# The pressure at which Nb (bcc) reaches the wanted Fermi velocity

The aim was a Fermi velocity of 6.240 ×10⁵ m/s for Nb (bcc), within 0.030 ×10⁵ m/s, by adjusting the pressure. All runs were PBE calculations in FLEUR MaX-R8.1. These calculations start from structures relaxed earlier with PBEsol. Bear in mind that the only settings available for runs are 0, 5, 10, 15 and 20 GPa.

The first run, at 0 GPa, gave 5.740 ×10⁵ m/s. The first run used a setting at one end of the range, and its result was too low. That leaves only the settings on one side, so I tried 5 GPa next, which gave 5.895 ×10⁵ m/s. A straight line through the last two runs reaches the target at about 16.1 GPa. The nearest available setting is 15 GPa, which gave 6.141 ×10⁵ m/s. A linear estimate from the last two points puts the target at roughly 19.0 GPa, so the next run was at 20 GPa, the closest available setting, giving 6.244 ×10⁵ m/s. That falls within the tolerance, so no further runs were needed.